**Finding a crystal with the required minimum direct gap among crystals of space group P-6m2**

The minimum direct gap is to be 1.55 eV, within 0.07 eV, for one of 10 crystals of space group P-6m2. Candidates are calculated singly with PBE, using GPAW 26.7.0. All structures were first relaxed using PBE+D3(BJ). For every candidate the mean atomic mass is known in advance:

```
candidate  mean atomic mass (u)
WTeSe                       130
WMoS4                        68
WMo3S8                       61
Al2PN                        25
MoSeS                        69
WMoTe4                      132
WMoSe4                       99
WMoSe2S2                     84
AlB5N6                       14
AlBN2                        16
```

Earlier results for crystals of space group P-6m2 show that those with a higher mean atomic mass mostly have a smaller minimum direct gap. This guides the choice.

First, AlB5N6: 2.55 eV.

Too high, so WMoSe2S2 is tried next, with its higher mean atomic mass of 84 u. Result: 1.15 eV.

A linear estimate from the last two results gives a mean atomic mass of roughly 64 u. The closest remaining candidate is WMo3S8, at 61 u, which gives 1.56 eV.

We have found the crystal matching 1.55 eV, after three runs.